**Searching crystals of space group P2_13 for a chosen maximum zone-centre phonon frequency without LO shift**

This example shows how to search 10 crystals of space group P2_13 for a maximum zone-centre phonon frequency without LO shift of 378.43 cm⁻¹, to within 6.00 cm⁻¹, by calculating the maximum zone-centre phonon frequency without LO shift of one candidate at a time with PBE in the unnamed code. Here is the mean nearest-neighbour distance of each candidate, as found in earlier calculations.

```
candidate  mean nearest-neighbour distance (Å)
CoGe                                      2.38
AlCo                                      2.38
RuSi                                      2.39
AlPt                                      2.62
PtSi                                      2.46
CoSi                                      2.32
IrSi                                      2.48
AlNi                                      2.41
FeSi                                      2.27
AlAg                                      2.68
```

A helpful pattern from earlier results on crystals of space group P2_13 is that a larger mean nearest-neighbour distance usually comes with a lower maximum zone-centre phonon frequency without LO shift. We follow it when choosing. We begin with AlPt, which gives a maximum zone-centre phonon frequency without LO shift of 327.69 cm⁻¹. We are below the target, so we go to IrSi, whose mean nearest-neighbour distance is smaller at 2.48 Å. This gives 339.01 cm⁻¹. The result is below the target, so the next candidate should have a smaller mean nearest-neighbour distance. We choose AlNi, with 2.41 Å, and get 381.44 cm⁻¹. This is within the tolerance, so this crystal is the one we were looking for.